Which of these 11 crystals of two elements has a density of 7.01 g/cm³, to within 0.20 g/cm³? We find out by calculating candidates one after another with revPBE in GPAW 26.7.0.

We already have the mean atomic mass for all candidates, as shown in the table.

| candidate | structure | mean atomic mass (u) |
|---|---|---|
| TiC | WC type | 29.9 |
| PdTe | NiAs type | 117.0 |
| PdTe2 | CdI2 type | 120.5 |
| CoO | rock salt | 37.5 |
| AlAs | zinc blende | 51.0 |
| CoO | WC type | 37.5 |
| HgSe | zinc blende | 139.8 |
| NbW | rock salt | 138.4 |
| MoP | WC type | 63.5 |
| MgS | wurtzite | 28.2 |
| CuO | CsCl type | 39.8 |

The choice is guided by earlier results for crystals of two elements, where a higher mean atomic mass usually came with a higher density.

Starting with NbW, we get a density of 11.83 g/cm³.

Too high. Next is AlAs, whose mean atomic mass is lower at 51.0 u, and it gives 3.54 g/cm³.

Below target, so on to PdTe, where the mean atomic mass is higher (117.0 u). It gives 9.50 g/cm³.

Since the value is too high, we try MoP, which has a lower mean atomic mass of 63.5 u. Result: 7.16 g/cm³.

That matches the target of 7.01 g/cm³, and the search ends with this crystal.